For GeSe (single layer), the ionisation energy depends on the share of Se replaced by S. Runs with LDA in VASP find the share of Se replaced by S that gives 4.43 eV, within 0.01 eV. The choice of setting is limited to 0, 25, 50, 75 and 100 %.

Run 1 is at 100 %. It gives 4.63 eV. The value from the first run is too high. That run used an extreme setting, so only one direction is left. We take 50 % next. The result is 4.48 eV.

A straight line through the last two runs reaches the target at about 33 %. The nearest available setting is 25 %. It gives 4.44 eV. The result is close enough to the target. No further run is needed.